Search over strain along [111] under uniaxial stress for a target density of Al2Ir (antifluorite)

The aim is a density of 8.131 g/cm³ for Al2Ir (antifluorite), within 0.005 g/cm³, and the strain along [111] under uniaxial stress needed for it is determined by calculation (r2SCAN, VASP 6.6.1). Calculations can be carried out only at the following settings: -2, -1, 0, +1 and +2 %.

A first run was made at 0 %, giving 8.165 g/cm³.

Because stretching a crystal usually lowers its density, a value that is too high indicates on which side the next setting should lie. The run is therefore made with +1 %. It gives 8.140 g/cm³.

The direction of the last step was correct, but it did not go far enough. At +2 %, further on, 8.117 g/cm³ was obtained.

The search is concluded without a suitable setting being found. The target, 8.131 g/cm³, falls between the results for +1 % and +2 %, but both lie outside the tolerance. The best result is 8.140 g/cm³, obtained with +1 %, and the target would be reached at about +1.4 % by linear interpolation.